Which strain along [1-100] under uniaxial stress brings the volume per atom of TiMoN2 (P-3m1) to 10.01 Å³, within 0.01 Å³? PBE calculations in VASP give the answer. Settings are limited to 0, +1, +2 and +3 %.

Starting at 0 % gives 9.90 Å³. The current result is too low. This points to +1 %, because stretching a crystal usually gives it more volume, and the run at +1 % gives 9.96 Å³. The linear estimate from the last two runs is about +1.8 %, so the next run is at +2 %, the nearest setting: 10.01 Å³. That is close enough to the target of 10.01 Å³, and the search stops after three runs.